Here the search is over 8 films that contain titanium for an electron affinity of 4.121 eV, allowing 0.090 eV. The calculations are done one at a time with HSEsol in the unnamed plane-wave code. For the structures themselves, a relaxation with PBEsol was done first, and these calculations start from it.

Here is the band gap for each candidate, taken from earlier calculations:

| candidate | crystal structure | film | band gap (eV) |
|---|---|---|---|
| TiPtSi(010) | Pnma | 3.8 Å | 0.210 |
| Ti3Se2O4(001) | – | 7 Å, Se at the surface | 1.422 |
| TiO2(110) | – | 12 Å, O at the surface | 3.757 |
| Ti3S2O4(001) | – | 7 Å, S at the surface | 2.004 |
| Hf2Ti2SeO7(100) | – | 12 Å, Se at the surface | 2.264 |
| ZrTiPb2O6(010) | Amm2 | 16.0 Å | 3.418 |
| Hf2Ti2TeO7(100) | – | 12 Å, Te at the surface | 1.239 |
| HfTiO4(100) | – | 12 Å, O at the surface | 5.202 |

Earlier results for films that contain titanium suggest that a larger band gap usually goes with a smaller electron affinity, and we use that to guide the choice. First up is Ti3S2O4(001), and its electron affinity is 5.570 eV. The value is above the target. A crystal with a larger band gap is needed, so I took TiO2(110) (band gap of 3.757 eV), and it gives 4.086 eV. That is within tolerance, so this crystal is the answer to the search.